# Which of the crystals that contain tungsten has the wanted density of states near the Fermi level

Problem: which of 13 crystals that contain tungsten has a density of states near the Fermi level of 0.589 states/eV per atom, within 0.030 states/eV per atom? The density of states near the Fermi level is calculated with PBEsol in CP2K, one candidate at a time. The crystal structures were relaxed beforehand with another method, r2SCAN. The table gives the known mean atomic mass of the candidates:

```
candidate,structure,mean atomic mass (u)
ZrW2MoN4,P3m1,76.36
W3Mo5,Cmm2,128.91
Ta2AlW,P4_2/mmc,143.18
TaW2Si3,Cm,105.48
TaW2Ge6,C222,109.38
W2Si3Ge,Cm,87.43
VWSi2Ge2,P4/mmm,72.70
WMoAs2P2,Cm,81.93
Ni4W,I4/m,83.72
W2GeC,P6_3/mmc,113.08
TaW,Cmme,182.39
HfWSiC,R3m,100.61
W2GeC,R-3m,113.08
```

Guide for the choice: in earlier results for crystals that contain tungsten, the density of states near the Fermi level is mostly higher where the mean atomic mass is higher.

1. For WMoAs2P2, the first candidate, the calculation gives 0.190 states/eV per atom.
2. Too low. Next is W3Mo5, chosen for its higher mean atomic mass of 128.91 u, and it gives 0.598 states/eV per atom.

Here the crystal meets the target of 0.589 states/eV per atom, and no further candidates need checking.